Target for CdCO3 (R-3c): a mean nearest-neighbour distance of 1.4892 Å, within 0.0007 Å. I change the biaxial strain in the (10-10) plane and calculate each setting with PBE in the unnamed code. Runs are possible at -3.6, -2.4, -1.2 and 0 % and at no other setting.

The first run, at 0 %, gives 1.5035 Å.

So far the result is too high. I know that stretching a crystal usually moves its atoms apart, so the next setting to try was −2.4 %. It gave 1.4933 Å.

A straight line through the last two runs reaches the target at about −3.4 %. The nearest setting available is −3.6 %, which gives 1.4889 Å.

This is within tolerance, so the search ends after three runs.